### Which of the films with (010) faces has the required ionisation energy

Given 15 films with (010) faces, we look for one whose ionisation energy equals 6.048 eV within 0.090 eV, calculating candidates one by one with PBEsol in Quantum ESPRESSO 7.5. Earlier calculations give the following values of band gap for the candidates.

| candidate | crystal structure | film | band gap (eV) |
|---|---|---|---|
| ScIn2Cu3O6(010) | C2/m | 14.8 Å | 0.671 |
| PtGeO3(010) | Cc | 5.9 Å | 0.427 |
| Mg4ZnO5(010) | Immm | 4.2 Å | 2.686 |
| Zn5SeS4(010) | Cm | 3.8 Å | 2.752 |
| MgZn2O3(010) | Imm2 | 4.8 Å | 1.918 |
| Sn2Pb3Te3Se2(010) | Imm2 | 9.4 Å | 0.358 |
| KLaC2O6(010) | C2/m | 7.6 Å | 3.618 |
| Y2AlGaN4(010) | Cm | 5.2 Å | 1.189 |
| GaAuO3(010) | Cc | 18.8 Å | 1.339 |
| HfTiO4(010) | P2_12_12 | 10.2 Å | 2.920 |
| Ga2In3AsP4(010) | Imm2 | 8.1 Å | 0.937 |
| CaAl2O4(010) | P2_1/m | 7.5 Å | 3.993 |
| Si2Ge2Br(010) | – | 13 Å, H-capped, Br at the surface | 0.216 |
| AlGaInAs3(010) | Imm2 | 8.2 Å | 0.941 |
| LaTaO4(010) | Cmc2_1 | 7.3 Å | 3.254 |

Among films with (010) faces, a larger band gap mostly goes with a higher ionisation energy, according to earlier results. The search uses this rule.

We begin with ScIn2Cu3O6(010) and obtain 4.367 eV.

This is too low, so a crystal with a larger band gap is tried next: HfTiO4(010), whose band gap is 2.920 eV. It gives 6.779 eV.

The line through the two most recent results reaches the target near a band gap of 2.238 eV. We take MgZn2O3(010) (1.918 eV) and obtain 5.934 eV.

The result falls short of the target. We therefore choose Mg4ZnO5(010), whose band gap is larger (2.686 eV), and obtain 5.073 eV.

This departs from the rule of thumb, since the result for Mg4ZnO5(010) moved away from the target. The band gap is not all that counts. The search continues. To bring the value up, the search moved to a larger band gap: Zn5SeS4(010), with 2.752 eV, gave 6.021 eV.

This crystal is the one sought, and the search ends.